Using UPET with PET-MAD-S 1.6, we search for the pressure at which the lattice thermal conductivity at 300 K of LiBC (P6_3/mmc) equals 97.83 W/(m K), allowing 1.00 W/(m K). Runs can be performed at 0, 3, 6 and 12 GPa, but not at any intermediate setting.

Starting at 0 GPa, we obtain 76.89 W/(m K). Our first choice was an extreme setting, and its result was too low. All remaining candidates therefore lie on one side, and 3 GPa comes next, with a result of 83.25 W/(m K). By a linear estimate the target lies near 9.9 GPa. The nearest setting we can use is 12 GPa, which gives 98.15 W/(m K). This lies within the tolerance, which completes the search.